## Birefringence of AlInO3 (R32) as a function of strain along [0001] under uniaxial stress

At which strain along [0001] under uniaxial stress does the birefringence of AlInO3 (R32) reach -0.064, within 0.001? We answer this with PBEsol calculations in VASP 6.6.1. Calculations are available only at 0, +0.75, +1.5 and +2.25 %.

The run at 0 % returns -0.077. Since the first run used an end setting and fell short, the remaining candidates lie on one side only. The next run, at +1.5 %, gives -0.068.

A straight line through the last two runs reaches the target at about +2.17 %. The nearest available setting, +2.25 %, gives -0.063. This is within tolerance of the target, and no further runs are needed.